We look for the pressure that gives YScInN3 (C2/m) a band gap of 2.71 eV, within 0.01 eV, using GLLB-SC calculations in GPAW. The crystal structures were relaxed beforehand with r2SCAN, a different method from the one used for these values. You may choose from 0, 4, 8, 12 and 16 GPa, and no other settings are possible.

The first run, at 0 GPa, gives 2.78 eV. Since the starting setting was an extreme one and its result came out too high, the search can only move in one direction. Trying 4 GPa gives 2.74 eV. From a linear estimate based on the last two runs, the target lies near 7.0 GPa. The closest setting we can use is 8 GPa, giving 2.71 eV. With this, the result is within the tolerance and we stop after three runs.